Target: volume per atom of TiW (CsCl type) equal to 16.39 Å³, tolerance 0.02 Å³. Variable: strain along [111] under uniaxial stress. Method: EAM. Program: LAMMPS 22 Jul 2025. Runs are available only at the following settings: -2.4, -1.2, 0, +1.2 and +2.4 %.

Starting at 0 %, the result is 16.57 Å³. The current result is too high. It is known that stretching a crystal usually gives it more volume. Accordingly, −2.4 % is chosen next. Result: 16.38 Å³. The tolerance is met. No further runs are made. The exact target value of 16.39 Å³ lies at about −2.27 %, according to interpolation between runs.